At which biaxial strain in the (0001) plane does GaSe (P6_3/mmc) have a band gap of 1.01 eV, within 0.02 eV? We answer this question with LDA calculations in FLEUR. For the geometry, we rely on a prior relaxation with PBE+D3(BJ). The calculations are possible at -2.25, -1.5, -0.75 and 0 % and at no other setting.

The first run, at 0 %, gives 0.60 eV. I start at one end of the range, and the result falls short. This leaves settings on one side only. With -0.75 %, the value becomes 0.77 eV.

A straight line through the last two runs reaches the target at about -1.81 %. The nearest available setting is -1.5 %, which gives 0.94 eV. We are moving the right way but have not yet reached the target, so we continue to -2.25 % and obtain 1.01 eV. The search stops here, with four runs in total, because this value matches 1.01 eV closely enough.

The following table summarises each run of this search in the order it takes place.

| strain (%) | band gap (eV) |
|---|---|
| 0 | 0.60 |
| -0.75 | 0.77 |
| -1.5 | 0.94 |
| -2.25 | 1.01 |